A screen of crystals that contain strontium for a given maximum zone-centre phonon frequency without LO shift

Target: a maximum zone-centre phonon frequency without LO shift of 186.4 cm⁻¹ ± 20.0 cm⁻¹, sought among 8 crystals that contain strontium. Each candidate is a separate SevenNet-0 calculation in SevenNet 0.13.0. Values of volume per atom from earlier calculations are listed for every candidate below.

| candidate | structure | volume per atom (Å³) |
|---|---|---|
| SrCaPd8Sn4 | I422 | 20.45 |
| Sr6SeCN2 | P4/mmm | 26.01 |
| Sr4RuSbO8 | C2/m | 14.88 |
| SrScCu10 | P6/mmm | 14.99 |
| Sr3Hf2NbO9 | P-3m1 | 14.04 |
| Sr2ZrSnS6 | P-3m1 | 25.43 |
| SrCaRuSnO6 | P4mm | 13.37 |
| Sr2Ca2Bi2O | Imm2 | 30.16 |

Among crystals that contain strontium, a larger volume per atom has mostly gone with a lower maximum zone-centre phonon frequency without LO shift in earlier results. The search used this as a guide.

SrScCu10 is calculated first and gives 296.1 cm⁻¹. As the result exceeds the target, the next candidate has a larger volume per atom. SrCaPd8Sn4 (20.45 Å³) yields 187.2 cm⁻¹. As this is close enough to the target of 186.4 cm⁻¹, no further crystals were examined.